This search covers 8 crystals of space group P2/m that contain germanium. The goal is a density of states near the Fermi level of 0.417 states/eV per atom, within 0.010 states/eV per atom. Each candidate is calculated in turn with PBE in GPAW 26.7.0. Previously calculated values of the volume per atom are shown below. Each row is one candidate.

```
candidate	volume per atom (Å³)
Ti2SiGe	15.428
SrLuAl4Ge4	21.979
BaLuAl4Ge4	22.899
BaZrAl4Ge4	22.154
CaLuAl4Ge4	21.192
Zr4Si3Ge	18.546
Ti4Si3Ge	15.095
Hf4Si3Ge	18.144
```

For crystals of space group P2/m that contain germanium, earlier data link volume per atom and density of states near the Fermi level in opposite directions. A larger volume per atom mostly comes with a lower density of states near the Fermi level. The search follows this link.

1. Candidate one is Ti4Si3Ge. Its calculated density of states near the Fermi level is 0.534 states/eV per atom.
2. The value is too high. The next crystal, Hf4Si3Ge, has a larger volume per atom of 18.144 Å³. The result is 0.452 states/eV per atom.
3. The last two results, joined by a straight line, suggest a volume per atom of about 19.445 Å³. Zr4Si3Ge is nearest among those left, at 18.546 Å³. It gives 0.419 states/eV per atom.

The result is within the tolerance of the target. This crystal is the answer, found after three runs.